The question is at which share of In replaced by Ga the mean nearest-neighbour distance of In4AsP3 (Amm2) reaches 2.4399 Å, within 0.0090 Å. Calculations with vdW-DF-cx in SIESTA answer it. We can run calculations at the following settings only: 0, 25, 50, 75 and 100 %.

A first calculation at 50 % yields 2.4602 Å. This value is too high. One run does not show which way to go. A second run is therefore made at 75 %. It gives 2.4346 Å. The search is complete. At 75 % the result is 2.4346 Å, close enough to 2.4399 Å. By interpolation, the setting for exactly 2.4399 Å is about 69.8 %.